**Screening crystals that contain gallium for a target band gap**

The question here is which of 13 crystals that contain gallium has a band gap of 1.1 eV, within 0.2 eV, where the band gap is calculated with HSE06 in the unnamed plane-wave code one candidate at a time. The crystal structures used here had been relaxed beforehand with PBE. We already have the mean atomic mass for all candidates, and it is listed here.

| candidate | structure | mean atomic mass (u) |
|---|---|---|
| Ga2PbTe4 | I-4m2 | 122.44 |
| GaAs | wurtzite | 72.32 |
| YSc4GaN6 | C2 | 35.21 |
| Ga2AsP | R3m | 61.34 |
| GaIn4Bi5 | R3m | 157.39 |
| Sc2Al3GaN6 | C2/m | 27.05 |
| AlGa4Sb3AsP | Cm | 77.71 |
| Sc3GaO6 | R-3 | 30.06 |
| GaInB2N4 | P3m1 | 32.77 |
| Al2Ga3Sb4As | R3m | 82.51 |
| ScAlGa6O12 | P1 | 34.11 |
| Ga2In3P5 | I-4m2 | 63.88 |
| LuGaO3 | Imm2 | 58.54 |

Among crystals that contain gallium, a higher mean atomic mass has mostly gone together with a smaller band gap in earlier results. We use this to choose the next candidate.

A first calculation for Sc2Al3GaN6 gives a band gap of 3.0 eV. That is too high, so a crystal with a higher mean atomic mass is next: Ga2In3P5, whose mean atomic mass is 63.88 u. It gives 1.5 eV. Fitting a straight line through the two most recent results gives a mean atomic mass of about 73.70 u, and the nearest remaining candidate, GaAs at 72.32 u, yields 1.0 eV. This crystal therefore fulfils the search, which ends after three runs.